# The minimum direct gap of ZrHfO4 (Pmmn) as a function of biaxial strain in the (001) plane: locating a target value

For ZrHfO4 (Pmmn), we look for the biaxial strain in the (001) plane that gives a minimum direct gap of 7.297 eV, accepting a deviation of 0.020 eV. The runs are done with GPAW 26.7.0 at the GLLB-SC level. The crystal structures had been relaxed with r2SCAN before these calculations. Keep in mind that calculations are possible at -1.5, -0.75, 0, +0.75 and +1.5 % and at no other settings.

We start at +1.5 % and obtain 7.098 eV. The first run used a setting at one end of the available range, and its result came out too low. Only settings on one side are left to try, so the next run uses 0 %. It gives 7.396 eV. From a linear estimate through the two most recent runs, the target should lie at about +0.50 %. The next run is at +0.75 %, the nearest available setting, and gives 7.284 eV. The result is within the tolerance, which completes the search. In total we made three runs.